**Finding the strain along [110] under uniaxial stress at which La3TiAl2O9 (P4/mmm) reaches a target density**

The aim is to find the strain along [110] under uniaxial stress at which La3TiAl2O9 (P4/mmm) has a density of 6.300 g/cm³, within 0.006 g/cm³. Each run is a PET-OMat-S calculation in UPET 0.3.1. Only the settings -2, -1, 0, +1 and +2 % are available for runs.

The first run, at 0 %, gives 6.365 g/cm³. Value too high. The correction follows from the fact that stretching a crystal usually lowers its density, so +2 % is run next and gives 6.303 g/cm³. This matches the target within tolerance. Two runs in total.